**Locating a target lattice parameter c for Cd4SeS3 (P3m1) by scanning the pressure**

For Cd4SeS3 (P3m1), the pressure giving a lattice parameter c of 13.3245 Å within 0.0300 Å is sought through Stillinger-Weber calculations in LAMMPS. The accessible settings are limited to 0, 2, 4 and 8 GPa.

A first calculation at 0 GPa returns 13.6088 Å.

The value so far is too high. Since pressure usually shortens the lattice parameters, the next run uses 2 GPa and gives 13.4634 Å.

A straight line through the last two runs reaches the target near 3.9 GPa. The nearest available setting, 4 GPa, gives 13.3313 Å.

This lies within the tolerance of the target, so the search ends after three runs.

Below, the runs appear in the order in which they were made.

| pressure (GPa) | c (Å) |
|---|---|
| 0 | 13.6088 |
| 2 | 13.4634 |
| 4 | 13.3313 |